Goal: the biaxial strain in the (11-20) plane at which IrRu3 (P-3m1) has a density of states near the Fermi level of 0.827 states/eV per atom, within 0.004 states/eV per atom. Calculations with vdW-DF-cx in SIESTA. Structures were relaxed beforehand with r2SCAN. Runs are possible only at -2, -1, 0, +1 and +2 %.

Start at 0 %, giving 0.835 states/eV per atom.

Too high, and the direction is not yet known, so a second run at +1 %: 0.863 states/eV per atom.

The step went the wrong way, so next is -2 % on the other side: 0.803 states/eV per atom.

A straight line through the last two runs reaches the target near -0.8 %. The nearest available setting is -1 %, which gives 0.815 states/eV per atom.

No match. The target of 0.827 states/eV per atom sits between the results for the adjacent settings -1 % and 0 %, both outside tolerance. 0 % is closest with 0.835 states/eV per atom. A straight line between the two results meets the target at roughly -0.4 %.